The study searches 16 crystals that contain sodium for one with a band gap of 0.8 eV, within 0.2 eV. We compute the band gap for one candidate after another, using PBEsol in GPAW.

From earlier calculations, the formation energy of each candidate is known:

```
candidate,structure,formation energy (eV/atom)
Na2WO4,spinel,-2.1679
NaMoO3,cubic perovskite,-2.0840
Na2Zn2CS,P4mm,-0.0532
NaScSi2O6,C2/c,-2.9297
NaAlGa,P4/nmm,-0.0628
Na2Mg2SiSe,Pmm2,-0.2925
NaAuB2Te4,I422,0.1564
Na3AlSeC,Ima2,-0.1487
K7NaS4,P-43m,-1.0701
CsNaGeCl6,F-43m,-1.3371
NaZr2BiO6,P4/mmm,-2.5500
NaSi2,P4_132,0.1095
NaTlSb2Te4,C2/m,-0.3143
NaAg2BiTe4,I-42m,-0.0921
NaLiAs2Se4,Cm,-0.5185
Na6AsPSe4S4,P1,-0.7757
```

The search draws on earlier results for crystals that contain sodium, in which the band gap is mostly smaller where the formation energy is higher. For Na2Mg2SiSe, the first candidate, we obtain a band gap of 0.0 eV. Too low. The next candidate, Na6AsPSe4S4, has a lower formation energy (-0.7757 eV/atom) and yields 1.0 eV. It is the crystal the search is after, so no further candidate is checked.